### Biaxial strain in the (001) plane needed for a chosen strain normal to the plane in PbBr2 (Cmce)

We looked for the biaxial strain in the (001) plane at which the strain normal to the plane of PbBr2 (Cmce) comes to 0.88 %, allowing a tolerance of 0.10 %. Each run used rev-vdW-DF2 in VASP 6.6.1. Bear in mind that we can only look at -1, -0.5, +0.5 and +1 %, since those are the settings for which runs can be done here.

The first run, at +0.5 %, gives -0.44 %. The value so far is too low. Since a crystal that is stretched in a plane usually gets thinner across it, the next setting to try is -1 %, which gives 1.16 %. The target lies between the results at -1 % and +0.5 %, so the next run is at -0.5 %, between the two. It gives 0.63 %. The search ends without a match. Settings -1 % and -0.5 % sit next to each other and bracket the target of 0.88 %, yet both miss it by more than the tolerance. Of the two, -0.5 % comes closest at 0.63 %, and linear interpolation puts the target at roughly -0.74 %.

Each run discussed above appears in the table below, in the order it was performed.

<table>
<tr><th>strain (%)</th><th>normal strain (%)</th></tr>
<tr><td>0.5</td><td>-0.44</td></tr>
<tr><td>-1</td><td>1.16</td></tr>
<tr><td>-0.5</td><td>0.63</td></tr>
</table>